## Matching a prescribed ionisation energy within a set of films with (11-20) faces that contain arsenic

The question is which of 10 films with (11-20) faces that contain arsenic has an ionisation energy of 4.73 eV, within 0.02 eV. I calculate the ionisation energy for one candidate at a time with PBE in GPAW. The table below lists the band gap of each candidate, taken from earlier calculations.

\begin{tabular}{lrrr}
\hline
candidate & crystal structure & film & band gap (eV) \\
\hline
AlGa3SbAs3(11-20) & P3m1 & 8.3 Å & 1.2 \\
Ga3SbAs2(11-20) & P3m1 & 10.4 Å & 0.7 \\
In3SbAsN(11-20) & P3m1 & 6.3 Å & 0.3 \\
Ga3AlAs4(11-20) & P3m1 & 4.1 Å & 1.9 \\
GaIn2Sb2As(11-20) & P3m1 & 6.7 Å & 0.4 \\
In3As2P(11-20) & P3m1 & 4.3 Å & 1.6 \\
BeGeAs2(11-20) & R3m & 7.7 Å & 0.3 \\
AlGaSbAs(11-20) & P3m1 & 8.5 Å & 1.1 \\
GaInAsN(11-20) & P3m1 & 3.7 Å & 1.5 \\
GaInAsP(11-20) & R3m & 4.1 Å & 1.8 \\
\hline
\end{tabular}

In earlier results for films with (11-20) faces that contain arsenic, the ones with a larger band gap have mostly shown a higher ionisation energy. This guides which candidate I try next. The first candidate is AlGa3SbAs3(11-20), which gives 5.07 eV. Since the result exceeds the target, I choose GaIn2Sb2As(11-20), with a smaller band gap of 0.4 eV. It yields 4.74 eV. This is the crystal sought. The search is complete.